Out of 15 crystals of space group R-3m, the aim was to find one with a refractive index of 2.7, allowing 0.1. Candidates were calculated one after another with PBE in the unnamed code. Each candidate's band gap had been calculated earlier. The values were as follows.

```
candidate,band gap (eV)
SrPbCl4,4.148
B6Sb,2.005
LiHF2,8.059
Si3Ge3N8,1.661
Cs4TiGeCl12,2.281
SiGe3Sn2N8,1.470
Sc4InN5,0.503
LiAgF2,1.859
LiBiS2,1.413
Sc4GaN5,0.404
NaAlO2,4.746
NaBiS2,1.449
AlAgO2,0.787
B6P,2.481
KYS2,2.359
```

The choice was guided by earlier results for crystals of space group R-3m: among them, a larger band gap mostly came with a lower refractive index.

For the first candidate, Sc4GaN5, the calculation gave 3.2. The last value exceeded the target, so B6Sb, with its larger band gap of 2.005 eV, was calculated next, giving 2.9. A straight line through the last two results put the target at a band gap of about 3.072 eV. Of the remaining candidates, B6P came nearest, at 2.481 eV, and gave 2.7. With the value inside the tolerance around the target of 2.7, this crystal was the answer, found after three runs.